## Setting the volume per atom of BaSrTi2O6 (Fm-3m) by strain along [001] under uniaxial stress

For BaSrTi2O6 (Fm-3m), the strain along [001] under uniaxial stress is varied until the volume per atom equals 12.407 Å³ within 0.006 Å³. Each run is a rigid-ion Morse calculation in LAMMPS. Calculations can be carried out for -1.6, -0.8, 0, +0.8 and +1.6 % only, and at no other setting.

A first calculation at 0 % returns 12.463 Å³. Stretching a crystal usually gives it more volume. With the value too high, this points to −1.6 % as the next setting. Result: 12.405 Å³. This is within tolerance of the target, and the search ends. For reference, interpolating between runs gives about −1.545 % for exactly 12.407 Å³.